With RPBE in SIESTA, the formation energy of 14 crystals that contain lanthanum is calculated in turn to find one within 0.1000 eV/atom of −0.4043 eV/atom. Earlier calculations supply the following values of mean nearest-neighbour distance:

| candidate | mean nearest-neighbour distance (Å) |
|---|---|
| La2FeBiO6 (P-6m2) | 2.22 |
| LaAlInAu3 (P2/m) | 2.87 |
| La3AlN (Pm-3m) | 2.79 |
| La2InBiO6 (P-6m2) | 2.30 |
| La2CdSn (Amm2) | 3.22 |
| La2CdSi (Amm2) | 3.04 |
| Cs2LiLaCl6 (Fm-3m) | 2.95 |
| LaSc2BiO6 (R32) | 2.17 |
| LaAlAu3Si (P2/m) | 2.81 |
| La2CdGe (Amm2) | 3.09 |
| RbLaHf2O6 (P4/mmm) | 2.25 |
| La2CdPb (Amm2) | 3.28 |
| La3Ti2N3O4 (Immm) | 2.18 |
| LaSc3O6 (R3) | 2.12 |

Earlier results for crystals that contain lanthanum show that those with a larger mean nearest-neighbour distance mostly have a higher formation energy. This guides the choice.

The search starts with La3AlN: −0.7766 eV/atom. Too low. Moving to a larger mean nearest-neighbour distance, the next candidate is Cs2LiLaCl6 (2.95 Å), which yields −2.3936 eV/atom. Moving to Cs2LiLaCl6 took the result away from the target, so the mean nearest-neighbour distance is only a rough guide. The search goes on. To bring the value up, the search turns to La2CdPb, which has a larger mean nearest-neighbour distance of 3.28 Å. Its result is −0.4258 eV/atom. Being close enough to −0.4043 eV/atom, this crystal ends the search.